Here we have 12 crystals of space group P2/m, and we want the one whose volume per atom is 27.93 Å³, within 0.80 Å³. We'll compute volume per atom candidate by candidate with PBE+D3(BJ) in CP2K.

Here's the mean atomic mass of each candidate, which we already know:

```
candidate  mean atomic mass (u)
BiSbTe2Se                   133
GaCuBr4                      75
LiBiH4O4                     28
As4Te3S3                     78
CuBiH4O4                     34
InCu7O4                      52
MgInTe2I                    104
AlCuCl4                      39
InAg7O4                      78
GaCuCl4                      46
MgInS2I                      66
Sb4Te3S3                     97
```

In crystals of space group P2/m, the trend from earlier results is that the volume per atom is mostly larger where the mean atomic mass is higher. We'll let that guide the choice.

The first candidate is InAg7O4, which gives 18.27 Å³. Since the result is below the target, we pick MgInTe2I with its higher mean atomic mass of 104 u. That gives 33.22 Å³. The linear estimate from the last two results says mean atomic mass should be about 95 u. We take Sb4Te3S3, with 97 u, the closest left, and get 27.79 Å³. This crystal fits, and the search ends after three runs.